### Finding the pressure at which Ce2YScO6 (P3m1) reached a chosen lattice parameter c

Our goal was a lattice parameter c of 11.282 Å, within 0.020 Å, for Ce2YScO6 (P3m1). The question was which pressure gave this, and we found out by calculation with PBEsol in VASP 6.6.1. We could only run calculations at 0, 2, 4, 6 and 8 GPa, so we limited the search to these settings.

At 0 GPa, the first calculation gave 11.523 Å. We were too high at this stage. Since pressure usually shortens the lattice parameters, we moved to 4 GPa, on the side that should correct this. That run gave 11.331 Å. That step was in the right direction but too short, so we continued to 6 GPa. It gave 11.244 Å. Neither 4 GPa nor 6 GPa gave a result within the tolerance, although the target of 11.282 Å fell between them, and no setting lay between these two. The best we could do was 6 GPa, at 11.244 Å. Drawing a straight line between the two results, we estimated that the target would be reached at about 5.1 GPa.